Biaxial strain in the (001) plane needed to reach a target strain normal to the plane in Ca2Mg2ScHfGe4 (Amm2)

For Ca2Mg2ScHfGe4 (Amm2), the question is which biaxial strain in the (001) plane gives a strain normal to the plane of -0.39 %, within 0.07 %. Calculations with PBEsol, run in VASP, are used to answer it. For this question, results exist at -1.6, -0.8, +0.8 and +1.6 % only.

We begin at -0.8 %, where the calculation gives 0.38 %. The value so far is too high. Since a crystal that is stretched in a plane usually gets thinner across it, the next setting to try is +1.6 %, which gives -0.70 %.

A linear estimate from the last two results puts the target near +0.91 %. We run the closest available setting, +0.8 %, and obtain -0.36 %. That result is close enough to the target of -0.39 %, and no further runs are needed.

The table below lists every run described above, in the order in which it was carried out.

| strain (%) | normal strain (%) |
|---|---|
| -0.8 | 0.38 |
| 1.6 | -0.70 |
| 0.8 | -0.36 |